Among 14 crystals of three elements, we seek an effective electron mass of 0.156 mₑ, within 0.030 mₑ. Each trial is one PBE calculation in VASP. Start from band gap, known for each candidate from earlier calculations.

| candidate | structure | band gap (eV) |
|---|---|---|
| Cu2IBr | Pmc2_1 | 0.8 |
| NbGaC2 | R3m | 0.4 |
| TaGaO4 | Cmc2_1 | 2.4 |
| GaIn4P5 | I-4m2 | 0.5 |
| LuAlSe3 | C2/m | 1.2 |
| ScNbO4 | Cmmm | 2.1 |
| HfGeTe4 | Cmc2_1 | 0.4 |
| TaAgO3 | cubic perovskite | 1.7 |
| ZrSi3O8 | P2/m | 1.3 |
| KSrBr3 | P4/mbm | 4.0 |
| TiCd2O4 | Pbam | 1.4 |
| Si2SnS6 | C2 | 1.4 |
| Al6P5N | C222 | 1.1 |
| Zn2HgS3 | P6_3mc | 0.6 |

Earlier results for crystals of three elements show that a larger band gap mostly goes with a larger effective electron mass. This guides the choice.

We start with TaAgO3: 0.333 mₑ. This is too high, so a crystal with a smaller band gap comes next: Al6P5N, with a band gap of 1.1 eV. It gives 0.276 mₑ. To bring the value down, we choose a smaller band gap. Zn2HgS3 has 0.6 eV and gives 0.102 mₑ. By a straight line through the last two points, the target needs a band gap near 0.8 eV. Cu2IBr, with 0.8 eV, is closest among the rest and yields 0.153 mₑ. Its value matches 0.156 mₑ within the tolerance, so this is the crystal looked for.